For Ba2HfTiO6 (P4/mmm), the strain along [110] under uniaxial stress is varied until the volume per atom reaches 13.565 Å³ within 0.007 Å³. Each run is an r2SCAN calculation in VASP. Results are available for -1, -0.5, 0, +0.5 and +1 %, and nowhere in between.

A first calculation at 0 % yields 13.637 Å³. So far the result is too high, and stretching a crystal usually gives it more volume. This points to -0.5 % as the next setting. It gives 13.601 Å³. Following a straight line through the last two points, the target should be reached near -1.00 %. At -1 %, the closest available setting, the result is 13.565 Å³. That result is close enough to 13.565 Å³, and the search stops after three runs.